## Searching crystals that contain lead for a given minimum direct gap

The question is which of 11 crystals that contain lead has a minimum direct gap of 1.011 eV, within 0.060 eV. The minimum direct gap is calculated for one candidate at a time with PBEsol+U in VASP.

The table below lists the mean nearest-neighbour distance of each candidate, as known from earlier calculations.

| candidate | mean nearest-neighbour distance (Å) |
|---|---|
| PbS (P6_3/mmc) | 2.855 |
| Zn5PbS6 (P3m1) | 2.326 |
| TiSnPb2O6 (I4mm) | 2.088 |
| PbTiO3 (P4mm) | 2.045 |
| HfTiPb2O6 (I4mm) | 2.079 |
| MgPbS2 (P3m1) | 2.540 |
| Pb2SeS (P3m1) | 2.912 |
| TiSnPb2O6 (P4/mmm) | 2.145 |
| TiSnPb2O6 (Pm) | 2.065 |
| ZnPbS2 (P3m1) | 2.418 |
| HfTiPb2O6 (Pmm2) | 2.067 |

For crystals that contain lead, earlier results show that those with a larger mean nearest-neighbour distance mostly have a smaller minimum direct gap. That helps decide which candidate to try next. Starting with PbTiO3, the calculated minimum direct gap is 2.141 eV. This is too high. Going to a larger mean nearest-neighbour distance leads to MgPbS2, at 2.540 Å, which gives 1.544 eV. Too high, so the next choice is PbS, whose mean nearest-neighbour distance is larger at 2.855 Å. The result is 1.285 eV. That is too high, so the next candidate should have a larger mean nearest-neighbour distance: Pb2SeS, with 2.912 Å. It gives 1.053 eV. With this result the crystal counts as a match for 1.011 eV, and no further candidates need to be checked.